We look for the biaxial strain in the (001) plane that brings the volume per atom of TaMo5N6 (C2/m) to 9.901 Å³, within 0.020 Å³, using LDA calculations in Quantum ESPRESSO. Only the settings 0, +1, +2 and +3 % are available for runs.

The search starts at +3 %, which gives 10.180 Å³. The result so far is too high. As stretching a crystal usually gives it more volume, the search moves to +2 %, which yields 10.037 Å³.

A straight line through the last two runs reaches the target at about +1.0 %. The nearest available setting is +1 %, which gives 9.894 Å³. This lies within the tolerance of the target, so no further run is needed. Total: three runs.